Locating a wanted transverse speed of sound among crystals of space group P3m1

Here the question is which of 11 crystals of space group P3m1 reaches a transverse speed of sound of 1.307 km/s, within 0.090 km/s. We answer it by calculating one candidate after another with PET-OMat-S in UPET.

The following table gives the known mean atomic mass of all candidates.

\begin{tabular}{lr}
\hline
candidate & mean atomic mass (u) \\
\hline
NiPtGe & 108.80 \\
Sr4Al3GaSi4H4 & 38.60 \\
AlGeP & 43.53 \\
ScAl5N6 & 21.99 \\
AlGaSbAs & 73.35 \\
CuAgSnBi & 124.78 \\
NiRhBiAs & 111.38 \\
ZnCdSeS & 72.21 \\
HfMo2CN2 & 68.40 \\
AlNiPt & 93.58 \\
MgZn2SeS2 & 49.69 \\
\hline
\end{tabular}

Earlier results indicate that, within crystals of space group P3m1, the transverse speed of sound is mostly lower where the mean atomic mass is higher. This trend guides the selection.

We begin with AlGaSbAs and obtain 2.642 km/s. To bring the result down, the next candidate is NiRhBiAs, whose mean atomic mass of 111.38 u is higher. It gives 1.471 km/s. The value lies above the target, and CuAgSnBi, with a higher mean atomic mass of 124.78 u, comes next. The calculation yields 1.253 km/s. This crystal fits the target of 1.307 km/s, and the search concludes after three runs in total.